Calculations with PBEsol in VASP serve to establish the strain along [100] under uniaxial stress at which TaNbAl2O8 (Cm) attains a minimum direct gap of 3.031 eV, within 0.004 eV. The available runs are restricted to the settings 0, +1, +2 and +3 %.

The initial run is made at +2 % and gives 3.050 eV. The result lies above the target. To establish the direction, a second calculation is carried out at +3 %, which yields 3.031 eV. This meets the target within the tolerance, and the search is concluded.